This report tracks a search for the pressure that brings the density of FeNi2Ir (Pmm2) to 12.79 g/cm³ within 0.04 g/cm³, using CHGNet 0.3.0 in the chgnet package. Runs are possible only at 0, 3, 6 and 12 GPa.

Starting at 12 GPa gives 13.62 g/cm³. The value so far is too high. Since pressure raises the density, the next run used 3 GPa, which gave 13.06 g/cm³.

The last two runs, joined by a straight line, point to about -1.3 GPa. The nearest setting available is 0 GPa, which gives 12.81 g/cm³. The result meets the target of 12.79 g/cm³ within tolerance, and the search is complete.